At which biaxial strain in the plane normal to [001] does AgI (wurtzite) reach a pressure of -0.12 GPa, within 0.05 GPa? Runs with PBEsol in the unnamed code answer this. Only -3.74, -1.53, -0.27 and +0.44 % are open for calculation.

First run at -3.74 % gives 0.96 GPa.

As stretching a crystal lowers the pressure in it, a value that is too high calls for a step toward -0.27 %. That run gives 0.07 GPa.

Straight-line estimate: +0.47 %. Next run at +0.44 %, the nearest available, returns -0.12 GPa.

This is within tolerance of the target, so the search ends.

The table below lists every run from this entry in order of execution.

```json
[
  {"strain (%)": -3.74, "pressure (GPa)": 0.96},
  {"strain (%)": -0.27, "pressure (GPa)": 0.07},
  {"strain (%)": 0.44, "pressure (GPa)": -0.12}
]
```